At what share of Ta replaced by W does the volume per atom of TaC (rock salt) come to 10.26 Å³, within 0.03 Å³? To find out, we ran PBEsol calculations in the unnamed plane-wave code at several settings. Because runs can only be done at 0, 25, 50, 75 and 100 %, the question has to be settled at one of these settings.

A first run at 50 % comes out at 10.58 Å³.
The value is too high, and one run cannot show which direction helps, so we add a run at 75 %, giving 10.41 Å³.
A linear estimate based on the last two runs suggests about 97 %, so the next run is at 100 %, which comes out at 10.26 Å³.
The result is within the tolerance, which completes the search after three runs.

Taken together, the calculations above make up the following sequence of runs.

```
share replaced (%)  volume per atom (Å³)
50                                 10.58
75                                 10.41
100                                10.26
```